Calculations with r2SCAN+SOC in the unnamed code are used to find the strain along [0001] under uniaxial stress at which the mean nearest-neighbour distance of CuSn (NiAs type) is 2.5437 Å, within 0.0030 Å. Only the settings -4.5, -3, -1.5 and 0 % are accessible to the calculations.

The initial run is made at 0 % and yields 2.5996 Å. The current value is too high. It is known that stretching a crystal usually moves its atoms apart. The search therefore moves to -1.5 %, which yields 2.5809 Å.

A straight line through the last two runs reaches the target at about -4.5 %. The nearest available setting, -4.5 %, gives 2.5422 Å. This value meets the target of 2.5437 Å within the tolerance, and no further run is needed.